Among 12 carbon-doped crystals, I looked for one with a substitution energy of 1.854 eV, within 0.100 eV. I calculated the substitution energy with PBEsol in VASP 6.6.1, one candidate at a time. Each candidate's change in volume per atom is known from earlier calculations and is given in the following table.

| candidate | crystal structure | defect | change in volume (%) |
|---|---|---|---|
| Sn3N4 | P6_3/m | C-doped, cell of 28 atoms | 1.30 |
| Zr4HfN5 | R-3m | C-doped, cell of 30 atoms | 0.54 |
| Ti2InN3 | P-3m1 | C-doped, cell of 24 atoms | 0.59 |
| LaB6 | Pm-3m | C-doped, cell of 28 atoms | −1.22 |
| Si3N4 | P6_3/m | C-doped, cell of 42 atoms | 0.95 |
| HfMoN2 | P-6m2 | C-doped, cell of 36 atoms | 0.23 |
| W4MoN5 | P-6m2 | C-doped, cell of 40 atoms | 0.13 |
| Al2GaN3 | Cmc2_1 | C-doped, cell of 36 atoms | 0.93 |
| AlGa2AsN2 | P3m1 | C-doped, cell of 24 atoms | −0.25 |
| ScAl2GaAs4 | I4/mmm | C-doped, cell of 32 atoms | −2.23 |
| TaMoN | P4/nmm | C-doped, cell of 24 atoms | 0.38 |
| Zr3Ge3N8 | R-3m | C-doped, cell of 28 atoms | 1.04 |

I chose candidates using a trend from earlier results for carbon-doped crystals. Within this group, a larger change in volume per atom is mostly accompanied by a higher substitution energy. First I calculated C-doped Zr3Ge3N8 and got 3.482 eV. Too high. I picked C-doped AlGa2AsN2 next, with a smaller change in volume per atom of −0.25 %, and obtained 1.033 eV. Following a straight line through the last two results leads to a change in volume per atom of about 0.18 %. I ran C-doped W4MoN5, the nearest remaining candidate at 0.13 %, and obtained −0.279 eV. C-doped W4MoN5 did not follow the rule of thumb: its result moved away from the target. So the change in volume per atom is only part of the picture, and the search continued. To bring the value up, I turned to a crystal with a larger change in volume per atom. That was C-doped Si3N4, at 0.95 %, which gave 3.814 eV. The last two results place the target at a change in volume per atom of about 0.56 % on a straight line. Nearest among the remaining crystals is C-doped Zr4HfN5 (0.54 %), which gave 1.801 eV. This crystal is the one I was looking for, so the search ends here.